For CoNiSi4 (R-3m), the mean nearest-neighbour distance should come to 2.262 Å, within 0.002 Å. Calculations with PBEsol in VASP 6.6.1 determine the biaxial strain in the (10-10) plane needed. Calculations are available only at the following settings: -2, -1, 0, +1 and +2 %.

The search begins at 0 %, with a result of 2.281 Å. The value so far is too high. Since stretching a crystal usually moves its atoms apart, the next run moves to -1 %, which gives 2.269 Å.

The linear estimate from the last two runs is about -1.6 %. We take -2 %, the nearest setting available, and obtain 2.257 Å. No available setting reaches the tolerance. The results for -2 % and -1 %, which are neighbours, lie on either side of the target of 2.262 Å. Choosing the closer one gives -2 % with 2.257 Å. On a straight line between them the target lies at about -1.6 %.